Target: a minimum direct gap of 4.00 eV within 0.10 eV, among 10 crystals that contain oxygen. Each candidate was calculated individually with HSE06@PBE using GPAW. The structures used in these calculations had previously been relaxed with PBE+D3(BJ). Known values of the mean atomic mass for the candidates are as follows.

```
candidate,structure,mean atomic mass (u)
AlBiO3,R3c,56.79
ZnSn5O6,P4mm,62.91
ZnI2O6,P3,46.13
SnO,Cmc2_1,67.35
ZrSO,P-4m2,46.43
Si3Sb2O9,P6_3/m,33.70
NaBiO2,P4mm,65.99
NaH4C3N3O4,P-1,11.27
MgCd2Sn3O6,P4mm,58.44
Hg2SiO4,Fddd,70.47
```

Within crystals that contain oxygen, earlier results link a higher mean atomic mass to a smaller minimum direct gap in most cases. The candidates were chosen on this basis. The search starts with Si3Sb2O9, which gives 5.66 eV. The result is too high. The next candidate, AlBiO3, has a higher mean atomic mass (56.79 u) and gives 4.01 eV. This crystal meets the criterion, and the search stops here.